### Candidates for a given minimum direct gap among crystals that contain aluminium

The question addressed is which of 12 crystals that contain aluminium has a minimum direct gap of 5.299 eV, within 0.100 eV. The minimum direct gap is calculated one candidate at a time with r2SCAN in VASP. All calculations were performed on structures previously relaxed with PBEsol.

The mean atomic mass of each candidate is already known and is listed below.

| candidate | mean atomic mass (u) |
|---|---|
| MgAlGaO4 (R3m) | 26 |
| Al2InBP4 (Pmm2) | 38 |
| LaScAl2O6 (I-42m) | 33 |
| Al7GaN8 (P4/mmm) | 23 |
| AlB2N3 (Cm) | 15 |
| TaAl3O7 (C222_1) | 34 |
| Al3In2AsP4 (R3m) | 51 |
| GaAlP2 (R3m) | 40 |
| Al2BP3 (I-4m2) | 26 |
| Al3InN4 (Cm) | 31 |
| Al2Ga2As3P (R3m) | 56 |
| AlGaInN3 (P2_1) | 42 |

The selection is guided by a trend seen in earlier results for crystals that contain aluminium: where the mean atomic mass is higher, the minimum direct gap is mostly smaller. A first calculation was made for Al3In2AsP4, giving 2.192 eV. Since the result was too low, Al7GaN8 was chosen next for its lower mean atomic mass of 23 u. A value of 3.959 eV was obtained. To bring the result up, a candidate with a lower mean atomic mass is needed. The next calculation is for AlB2N3, with a mean atomic mass of 15 u, and gives 5.333 eV. Since this crystal meets the target, it is taken as the result of the search, which required three runs.